We have 10 crystals that contain indium and want the one with a minimum direct gap of 1.25 eV, allowing 0.10 eV. The minimum direct gap is calculated with r2SCAN in GPAW for one candidate at a time.

The following table shows the formation energy for all candidates, known from earlier calculations.

<table>
<tr><th>candidate</th><th>structure</th><th>formation energy (eV/atom)</th></tr>
<tr><td>Al2GaIn2Sb5</td><td>Cm</td><td>−0.2538</td></tr>
<tr><td>Al2InSb3</td><td>I-4m2</td><td>−0.2563</td></tr>
<tr><td>Sc4AlIn3N8</td><td>Pm</td><td>−1.1673</td></tr>
<tr><td>Sc5InN6</td><td>P4/mmm</td><td>−1.7960</td></tr>
<tr><td>AlIn3Sb2P2</td><td>Amm2</td><td>−0.2972</td></tr>
<tr><td>GaIn2SbAs2</td><td>Imm2</td><td>−0.3494</td></tr>
<tr><td>YInSi2O7</td><td>C2</td><td>−2.9637</td></tr>
<tr><td>Ba2VInO6</td><td>Fm-3m</td><td>−2.6605</td></tr>
<tr><td>Al3InP3N</td><td>Pmm2</td><td>−0.6280</td></tr>
<tr><td>InPS4</td><td>I-4</td><td>−0.5151</td></tr>
</table>

Earlier results for crystals that contain indium show that those with a higher formation energy mostly have a smaller minimum direct gap. We use this to guide the choice.

We start with AlIn3Sb2P2. Its minimum direct gap is 0.39 eV.

Too low. Next is Sc4AlIn3N8, whose formation energy is lower, at −1.1673 eV/atom. Its result is 1.70 eV.

Fitting a straight line through the last two results, the target lies near a formation energy of −0.8684 eV/atom. So we try Al3InP3N, with a formation energy of −0.6280 eV/atom, and obtain 1.30 eV.

We are within the tolerance now, so the search stops here with this crystal after three runs.